Using VASP 6.6.1 with r2SCAN+D3(BJ), we search for the biaxial strain in the (010) plane at which the strain normal to the plane of VReMo2S8 (Imm2) equals -0.915 % to within 0.090 %. For this question, results are available only for -2.4, -1.2, +1.2 and +2.4 %.

The first run, at +1.2 %, gives -0.458 %. We know that a crystal that is stretched in a plane usually gets thinner across it. With the current value too high, this points to +2.4 % as the next setting, and the run there gives -0.918 %. This is within the tolerance, so the search ends here.